Using LDA in SIESTA, we look for the share of Cd replaced by Zn that brings the volume per atom of CdO (rock salt) to 12.55 Å³, allowing a tolerance of 0.20 Å³. No settings other than 0, 25, 50, 75 and 100 % were considered in the runs.

The search opens with a run at 100 %, which gives 9.31 Å³. Starting from an end setting, the search obtained a value below the target, so only settings on the opposite side remain under consideration. Of these, 75 % is taken next and gives 10.30 Å³. Fitting a straight line to the last two results gives an estimate of about 18 %. The nearest available choice is 25 %, where the calculation returns 11.90 Å³. The last two runs, joined by a straight line, point to roughly 5 %. At 0 %, the closest setting available, the value is 12.56 Å³. This meets the target of 12.55 Å³ within the tolerance, which concludes the search after four runs.